We now ask at which biaxial strain in the (0001) plane the in-plane stress of Hf2Ti2CrC5 (R-3m) reaches -9.36 GPa, to within 1.00 GPa, and we answer this with calculations using PBEsol in VASP 6.6.1. The only settings at which we can run the calculation are -2, -1, +1 and +2 %.

The first run, at +2 %, gives 10.54 GPa. We know that more stretching needs more tensile stress. With the current value too high, this points us toward -1 %, and the run there gives -5.80 GPa.

A straight line through the last two runs reaches the target at about -1.7 %. The nearest available setting is -2 %, which gives -11.96 GPa. No available setting meets the target of -9.36 GPa. It lies between the results for -2 % and -1 %, which are neighbours, but both miss the tolerance. Of these, -2 % comes closest with -11.96 GPa, and linear interpolation places the target at about -1.6 %.